Among 14 crystals that contain oxygen, we look for a Fermi velocity of 4.94 ×10⁵ m/s. Anything within 0.10 ×10⁵ m/s will do. The Fermi velocity comes from PBE+U calculations in GPAW 26.7.0, done for one candidate after another. All structures had already been relaxed with PBEsol. The calculations here used those structures. Below is the known mean atomic mass of each candidate.

| candidate | structure | mean atomic mass (u) |
|---|---|---|
| CuBiO2 | P4mm | 76.1 |
| InCuTeO | Pmm2 | 80.5 |
| ZnCoTeO | P3m1 | 67.0 |
| CoPdO2 | R-3m | 49.3 |
| FeO | NiAs type | 35.9 |
| PtSnO2 | R-3m | 86.4 |
| MnFeSO | R3m | 39.7 |
| LiNiSO | R3m | 28.4 |
| InCuO2 | P3m1 | 52.6 |
| CoO | rock salt | 37.5 |
| FeO | rock salt | 35.9 |
| ZnCuO2 | P3m1 | 40.2 |
| ZnCoSeO | P3m1 | 54.8 |
| ZnCuO2 | R3m | 40.2 |

In earlier results for crystals that contain oxygen, mean atomic mass and Fermi velocity mostly rise together. So we pick candidates by their mean atomic mass.

We begin with ZnCoTeO. Its calculated Fermi velocity is 3.54 ×10⁵ m/s. Since the value is too low, a crystal with a higher mean atomic mass is chosen next. This is PtSnO2, with 86.4 u, and it gives 4.96 ×10⁵ m/s. This crystal is the one we were looking for.